Which of 17 crystals of two elements has a Fermi velocity of 4.87 ×10⁵ m/s, within 0.20 ×10⁵ m/s? To answer this, the Fermi velocity is computed with LDA, using Quantum ESPRESSO, for one candidate at a time. All structures had first been relaxed using rev-vdW-DF2, and these calculations start from the relaxed geometries.

Each candidate's mean atomic mass is known beforehand and appears in the following table.

| candidate | mean atomic mass (u) |
|---|---|
| FeI2 (CdI2 type) | 103 |
| FeCl2 (P-3m1) | 42 |
| GePb (R-3m) | 140 |
| Ca2N (R-3m) | 31 |
| SnSe (NiAs type) | 99 |
| TaGe (R-3m) | 127 |
| PtTe (R-3m) | 161 |
| TaSe2 (CdI2 type) | 113 |
| CrSe2 (CdI2 type) | 70 |
| Ba2N (R-3m) | 96 |
| TiSe2 (CdI2 type) | 69 |
| HgSe (Cmcm) | 140 |
| Sr2N (R-3m) | 63 |
| TiTe2 (CdI2 type) | 101 |
| CoTe2 (CdI2 type) | 105 |
| CrTe2 (P-3m1) | 102 |
| WS2 (R-3m) | 83 |

In earlier results for crystals of two elements, those with a higher mean atomic mass mostly had a higher Fermi velocity. The search relies on this trend when choosing candidates.

The search begins with WS2, and the calculation gives 4.52 ×10⁵ m/s.

Because the last result is too low, the search moves to a crystal with a higher mean atomic mass, namely Ba2N (96 u). The result is 2.77 ×10⁵ m/s.

The result for Ba2N moved away from the target, against the rule of thumb, so the mean atomic mass is not the only factor that matters. The search continues. Because the last result is too low, the search moves to a crystal with a higher mean atomic mass, namely TaGe (127 u). The result is 4.93 ×10⁵ m/s.

Since this result is within the tolerance of the target value, the search among the candidates is complete.